### Search for the biaxial strain in the (0001) plane that gives TaCuN2 (R-3m) a target strain normal to the plane

The question is at which biaxial strain in the (0001) plane the strain normal to the plane of TaCuN2 (R-3m) reaches 0.8 %, within 0.1 %. Calculations with MACE-MPA-0 in MACE answer it. The set of accessible settings is limited to -2.4, -1.2, +1.2 and +2.4 %.

At -1.2 %, the first run gives 0.6 %. Status: the value is too low. Known relation: a crystal that is stretched in a plane usually gets thinner across it. Next setting: -2.4 %. Result: 1.2 %. The search ends without a match. The target, 0.8 %, falls between the results for -2.4 % and -1.2 %. These two settings are adjacent. Neither lies within the tolerance. The best result is 0.6 %, obtained with -1.2 %. Interpolating linearly gives about -1.6 %.